## Screening crystals that contain barium for a target formation energy

10 crystals that contain barium are candidates. Goal: formation energy -2.76 eV/atom within 0.10 eV/atom. The formation energy of each is computed in turn with r2SCAN in GPAW. Candidates and their known mean atomic mass:

| candidate | structure | mean atomic mass (u) |
|---|---|---|
| BaNaF3 | cubic perovskite | 43.46 |
| Ba3SnO | Pm-3m | 109.34 |
| Ba2TaBiO6 | Fm-3m | 76.06 |
| Ba2ScTaO6 | Amm2 | 59.66 |
| BaIr2B2 | I4/mmm | 108.68 |
| BaPt2B2 | I4/mmm | 109.82 |
| BaSrH3Se6N | P-62c | 59.65 |
| Ba2NbBiO6 | Amm2 | 67.25 |
| BaFe2As2 | I4/mmm | 79.77 |
| Ba3Sr2CaO6 | P-62m | 60.28 |

For crystals that contain barium, earlier results indicate that mean atomic masses and formation energies mostly rise together. Candidates are chosen accordingly.

The first candidate is Ba2NbBiO6, with a formation energy of -2.60 eV/atom.

A candidate with a lower mean atomic mass should bring the value down. The next one is Ba3Sr2CaO6, whose mean atomic mass is 60.28 u, and it gives -2.76 eV/atom.

This crystal is the one sought. Search complete.